## Search over biaxial strain in the (001) plane for a target density in Ti3Ir2W3 (Pmm2)

The question was at which biaxial strain in the (001) plane the density of Ti3Ir2W3 (Pmm2) reaches 14.725 g/cm³, within 0.050 g/cm³. We answered it with r2SCAN calculations in VASP 6.6.1. The possible settings were -2.4, -1.2, 0, +1.2 and +2.4 %, and runs were restricted to these.

We started at 0 %, which gave 14.482 g/cm³.
Because stretching a crystal usually lowers its density and the last result was too low, the next setting followed directly: −1.2 %. Its run gave 14.729 g/cm³.
It lay within the tolerance, and the search stopped there.